## Finding a target effective hole mass among crystals of space group C2/m that contain nitrogen

Among 11 crystals of space group C2/m that contain nitrogen, which one has an effective hole mass of 0.464 mₑ (within 0.007 mₑ)? We compute candidates singly with PBE in SIESTA 5.4.2. Before these calculations, PBEsol relaxes the crystal structures.

We start from the minimum direct gap of the candidates, which earlier calculations provide and the following table shows.

| candidate | minimum direct gap (eV) |
|---|---|
| Sc3GaN4 | 1.3 |
| Sc3Ga2N5 | 1.5 |
| YAlInN3 | 1.8 |
| Sc4GaN5 | 1.3 |
| ScAl6GaN8 | 2.9 |
| Sc4InN5 | 1.4 |
| Sc3BiN4 | 1.4 |
| Sc2Al2InN5 | 2.0 |
| Y6ScInN8 | 0.7 |
| Sc5Al2N7 | 1.3 |
| Sc4AlInN6 | 1.7 |

Earlier results for crystals of space group C2/m that contain nitrogen show that those with a larger minimum direct gap mostly have a larger effective hole mass. We use this to guide the choice. First we compute Sc5Al2N7 and find an effective hole mass of 0.403 mₑ. We need a larger minimum direct gap and take YAlInN3, with 1.8 eV. It returns 0.603 mₑ. Fitting a straight line to the last two results places the target at a minimum direct gap of about 1.5 eV. Sc3Ga2N5, at 1.5 eV, is the closest of those left, and its result is 0.460 mₑ. That matches the target 0.464 mₑ within the tolerance, and the search stops at this crystal after three runs.